### WN (WC type): biaxial strain in the (0001) plane needed for a chosen strain normal to the plane

For WN (WC type), the biaxial strain in the (0001) plane is varied until the strain normal to the plane is 1.456 % within 0.200 %. Each run is a SevenNet-l3i5 calculation in SevenNet 0.13.0. The settings open to us are limited to -1.6, -0.8, +0.8 and +1.6 %.

A first calculation at +1.6 % yields -1.584 %.

Next run: -0.8 %, chosen because the value is too low and a crystal that is stretched in a plane usually gets thinner across it. It gives 0.772 %.

The last two runs give a linear estimate of about -1.50 %. Nearest available: -1.6 %, with 1.521 %.

The search ends with this run, as the result lies within the tolerance.